The goal is to find the biaxial strain in the (0001) plane that gives Ge (P6_3/mmc) a strain normal to the plane of -0.4 %, within 0.1 %. Calculations with Tersoff in LAMMPS are used for this. Runs are possible only at the following settings: -2, -1, +1 and +2 %.

The first calculation is at -2 %. The result is 0.8 %.

So far the result is too high. Since a crystal that is stretched in a plane usually gets thinner across it, the next setting should be +1 %. The run with +1 % gives -0.4 %. The result matches -0.4 % within the tolerance. So the search stops after two runs.